The question is at which pressure the volume per atom of SiC (wurtzite) reaches 10.35 Å³, within 0.01 Å³. Calculations with PBE in VASP answer it. Calculations can be performed at 0, 1.5, 3 and 6 GPa and at no other setting.

The search starts at 6 GPa. The result is 10.22 Å³. The last result was too low. It follows from physics that pressure lowers the volume per atom. The search accordingly proceeds to 3 GPa. The run gives 10.35 Å³. This lies within the tolerance. The search ends after two runs.